## Finding the biaxial strain in the (100) plane that gives Si2GeN4 (Pm) the wanted volume per atom

We seek the biaxial strain in the (100) plane at which Si2GeN4 (Pm) attains a volume per atom of 12.107 Å³ to within 0.020 Å³, determining it through GFN1-xTB calculations in tblite. Calculations are available only at -1.2, 0, +1.2 and +2.4 %, so the answer has to be drawn from these settings.

Starting at 0 %, one obtains 11.796 Å³. The result so far was too low, and since stretching a crystal usually gives it more volume, the next run used +1.2 %, which gave 11.955 Å³.

Linear estimation from the two most recent results places the target near +2.3 %. The closest setting on offer is +2.4 %, where the result is 12.116 Å³. The result is therefore close enough to the target, and the search concluded after three runs.